We now seek, among 15 crystals that contain gallium, a crystal with a Young's modulus of 366.5 GPa, allowing 8.0 GPa. The Young's modulus is obtained with PET-OMAD-S in UPET for one candidate after another. For each candidate, the formation energy is already known from previous calculations, and the table below gathers them.

\begin{tabular}{lr}
\hline
candidate & formation energy (eV/atom) \\
\hline
Al3GaSb2As2 (Fmm2) & -0.23 \\
Al3GaSb2As2 (Cmm2) & -0.23 \\
GaIn4Sb3AsP (Cm) & -0.12 \\
Ga4Cu2P2Se3S (C2) & -0.46 \\
GaInS3 (C2/m) & -0.63 \\
Ga3InSb3P (R3m) & -0.12 \\
AlGaIn2Sb4 (Pmm2) & -0.09 \\
Lu2Ga3In3 (Pmm2) & -0.41 \\
Ga2InAs3 (P3m1) & -0.25 \\
Y6AlGaN8 (C2/m) & -1.50 \\
AlGa5N6 (P3m1) & -0.76 \\
ScGa3 (Cu3Au type) & -0.55 \\
Sc3GaN4 (Pm-3m) & -1.56 \\
AlGa2In3As3P3 (Cm) & -0.25 \\
Ga2TeS (R-3m) & -0.28 \\
\hline
\end{tabular}

For crystals that contain gallium, previous results indicate that the formation energy and the Young's modulus tend to move in opposite directions, those with a higher formation energy mostly having a lower Young's modulus. We use this to pick candidates.

For AlGa5N6, the first candidate, the calculation gives a Young's modulus of 262.5 GPa. This is too low, so the next candidate should have a lower formation energy: Y6AlGaN8, with a formation energy of -1.50 eV/atom. It gives 208.8 GPa. Against expectation, Y6AlGaN8 ends up further from the target. The formation energy is a guide, not a law, and the search continues. To bring the value up, we move to a lower formation energy and take Sc3GaN4, at -1.56 eV/atom. The calculation gives 362.1 GPa. This crystal satisfies the search, which ends here after three runs.